Of 10 crystals of space group Immm, I want the one whose Fermi velocity is 6.231 ×10⁵ m/s, within 0.100 ×10⁵ m/s. Calculations with PBEsol in ABINIT 10.8.3 are done for one candidate at a time.

For all candidates the mean atomic mass is known in advance:

| candidate | mean atomic mass (u) |
|---|---|
| TaNbSi2 | 83 |
| ZrTaSi2 | 82 |
| TaPd2 | 131 |
| TiVSi2 | 39 |
| HfTaSi2 | 104 |
| ZrVSi2 | 50 |
| TiTaSi2 | 71 |
| TaVSi2 | 72 |
| InBi | 162 |
| NbVSi2 | 50 |

Earlier results for crystals of space group Immm show that those with a higher mean atomic mass mostly have a higher Fermi velocity. This guides the choice of the next candidate.

The first candidate is TaNbSi2, and its Fermi velocity comes out as 7.522 ×10⁵ m/s. Above target. The next choice is ZrVSi2, with a lower mean atomic mass of 50 u, giving 4.645 ×10⁵ m/s. A linear estimate from the last two results gives a mean atomic mass of about 68 u. The closest remaining candidate is TiTaSi2 (71 u). Its result is 5.530 ×10⁵ m/s. A straight line through the last two results puts the target at a mean atomic mass of about 88 u. Of those left, ZrTaSi2 comes nearest (82 u). It gives 6.207 ×10⁵ m/s. So this is the crystal that fits the target of 6.231 ×10⁵ m/s. The search ends after four runs.